### Finding a crystal with a target density among crystals that contain lithium

Out of 14 crystals that contain lithium, which one has a density of 4.6 g/cm³, to within 0.1 g/cm³? I calculated the candidates one by one with optB88-vdW in SIESTA.

Each candidate's mean atomic mass is known beforehand and shown below.

```
candidate          structure  mean atomic mass (u)
LiScS2                  R-3m                    29
Li2TaNbO6                 C2                    38
LiScAl6                Fm-3m                    27
LiBiCl4                 C2/m                    60
Li2GaRh                F-43m                    47
BaLiF3      cubic perovskite                    40
LiInO                   Pma2                    46
Li2NbBiO6                 R3                    41
LiScO2              P4_12_12                    21
Na2LiBi3S6              C2/m                    73
Li3PS4                 I-42m                    23
Li2AuSn                F-43m                    82
LiNb2O5                 Cmmm                    34
Li2TaVO6                  R3                    34
```

Among crystals that contain lithium, the earlier results show a trend: a higher mean atomic mass mostly comes with a higher density. This tells us where to look. First up is Li2TaNbO6, and its density is 5.3 g/cm³. Too high, so the next choice is LiScS2, whose mean atomic mass is lower at 29 u. The result is 2.7 g/cm³. This is too low. Going to a higher mean atomic mass leads to LiNb2O5, at 34 u, which gives 4.6 g/cm³. That is within tolerance, so this crystal is the answer to the search.